### Tuning the band gap of AlGa2N3 (P3m1) by biaxial strain in the (0001) plane

The aim is to find the biaxial strain in the (0001) plane at which the band gap of AlGa2N3 (P3m1) reaches 1.706 eV, within 0.020 eV. Calculations with PBE in CP2K answer this. The set of possible settings was limited to 0, +1, +2 and +3 %.

Run one is at 0 %, with a result of 2.093 eV. Since the first setting lies at one end of the range, a result that is too high leaves only one side open. The search moves to +1 %. This run gives 2.010 eV.

The last step went the right way but not far enough. The next run is at +2 %, further on. It gives 1.889 eV. A straight line through the last two runs reaches the target at about +3.5 %. The nearest available setting is +3 %. It gives 1.715 eV. The tolerance is met, and the search stops after four runs.